We seek the strain along [11-20] under uniaxial stress at which SiGe9 (R3m) has a density of 4.94 g/cm³ (tolerance 0.01 g/cm³). The density is calculated with MACE-MPA-0, using MACE. Calculations can only be run at the following settings: -2, -1, 0, +1 and +2 %.

At 0 % the result is 4.92 g/cm³.

So far the result is too low, and stretching a crystal usually lowers its density. This points to −1 %, where we obtain 4.94 g/cm³. That is close enough to the target, so we stop here.